Which of the 11 crystals of space group Pm that contain selenium has a band gap of 0.713 eV, to within 0.090 eV? The band gap is calculated for one candidate at a time with r2SCAN in the unnamed plane-wave code.

Each candidate's mean nearest-neighbour distance has already been calculated. The values are summarised in the table below.

| candidate | mean nearest-neighbour distance (Å) |
|---|---|
| TaNbW2Se8 | 2.5188 |
| KNaH2Se2 | 1.9445 |
| MnPb3Te2Se2 | 2.8631 |
| Ga4SeS3 | 2.3377 |
| BaZnSeO | 2.2495 |
| Mg2Hg2TeSe2S | 2.5842 |
| Cu2SeC2SN2 | 1.4885 |
| Mg4Te3Se | 2.6910 |
| Cd4Te3Se | 2.7499 |
| Al4SeS3 | 2.3176 |
| Ba4ZnCd3Se4O4 | 2.3689 |

In earlier results for crystals of space group Pm that contain selenium, crystals whose mean nearest-neighbour distance is larger mostly have a band gap that is smaller. This trend steers the search.

The search starts with Ga4SeS3. Its band gap comes out at 2.062 eV. The result lies above the target. We therefore move to a larger mean nearest-neighbour distance and try MnPb3Te2Se2 (2.8631 Å), which gives 0.757 eV. This is the crystal the search was looking for, so it ends here.